Finding a crystal with a given band gap among crystals that contain copper

Among 11 crystals that contain copper, which one has a band gap of 3.05 eV, within 0.10 eV? To answer this, we calculate the band gap with HSE03 in the unnamed code, one candidate after another.

For each candidate, the mean nearest-neighbour distance has already been calculated. We collect these values here.

<table>
<tr><th>candidate</th><th>structure</th><th>mean nearest-neighbour distance (Å)</th></tr>
<tr><td>CuAgSn</td><td>R-3m</td><td>2.626</td></tr>
<tr><td>Cu2AgC3S3N3</td><td>Cm</td><td>1.500</td></tr>
<tr><td>In2CuAu2Sb</td><td>R3m</td><td>2.727</td></tr>
<tr><td>CdCu2SnSe3S</td><td>Cm</td><td>2.418</td></tr>
<tr><td>CuAg2C3S3N3</td><td>Cm</td><td>1.525</td></tr>
<tr><td>InCuSn</td><td>R-3m</td><td>2.754</td></tr>
<tr><td>CuAuSn</td><td>R-3m</td><td>2.616</td></tr>
<tr><td>CuCSN</td><td>R3m</td><td>1.476</td></tr>
<tr><td>InCu2N</td><td>R-3m</td><td>2.270</td></tr>
<tr><td>ZnCu2SnSe3S</td><td>Cm</td><td>2.384</td></tr>
<tr><td>AlCuO2</td><td>R-3m</td><td>1.874</td></tr>
</table>

Earlier results suggest a rule that holds for crystals that contain copper. Where the mean nearest-neighbour distance is larger, the band gap is mostly smaller. We follow this rule in choosing candidates.

The starting candidate is CdCu2SnSe3S. The value obtained is 0.63 eV.

Too low. We move to a smaller mean nearest-neighbour distance and select Cu2AgC3S3N3, with 1.500 Å. There the value is 3.08 eV.

The search is complete after two runs. This is the crystal sought.